At what biaxial strain in the (111) plane does YPtBi (half-Heusler) reach a mean nearest-neighbour distance of 2.7945 Å, to within 0.0040 Å? To find out, we run PBEsol calculations in VASP 6.6.1 at several settings. The settings available for a run are -4.5, -3, -1.5 and 0 %, and nothing in between.

At 0 %, the first calculation comes out at 2.8790 Å. We know that stretching a crystal usually moves its atoms apart. With the current value too high, the workflow steps to -1.5 % and obtains 2.8502 Å. The last two results, joined by a straight line, point to about -4.4 %. Running at the nearest available setting, -4.5 %, gives 2.7957 Å. Since the value is within the tolerance, the workflow stops at this point.